Calculations with PBEsol in the unnamed plane-wave code are used to find, among 10 films that contain titanium, one with a density of states near the Fermi level of 1.02 states/eV per atom within 0.02 states/eV per atom. Each calculation treats a single candidate. From earlier calculations, the mean nearest-neighbour distance of the candidates is as follows.

| candidate | crystal structure | film | mean nearest-neighbour distance (Å) |
|---|---|---|---|
| Ti3Nb3Bi2(10-10) | R32 | 10.8 Å | 2.6917 |
| Ti2Pt3Ir3(111) | – | 9 Å, Ir at the surface | 2.6158 |
| Ti2ZnSn(110) | Pmmm | 9.5 Å | 2.7738 |
| TiSi2(001) | Fddd | 4.3 Å | 2.4703 |
| TiSi(100) | Cmmm | 9.0 Å | 2.6162 |
| TiIrO4(010) | Cmmm | 6.4 Å | 1.9016 |
| Ti3Al3Cu3Ir(11-20) | – | 8 Å, Ti at the surface | 2.4609 |
| TiIrSi2(100) | – | 8 Å, Ir at the surface | 2.4287 |
| Ti3Al2Mo(11-20) | P-3m1 | 8.9 Å | 2.6549 |
| Ba2TiMnSe5S(10-10) | – | 12 Å, S at the surface | 2.5681 |

For films that contain titanium, previous calculations indicate that the density of states near the Fermi level is mostly higher where the mean nearest-neighbour distance is larger. The candidates are selected on this basis.

The first candidate is Ti2ZnSn(110), whose density of states near the Fermi level comes out as 1.09 states/eV per atom. Since the value is too high, the search moves to a smaller mean nearest-neighbour distance and takes Ti3Nb3Bi2(10-10) (2.6917 Å), which yields 1.01 states/eV per atom. With this result the search among the crystals is complete, after two runs.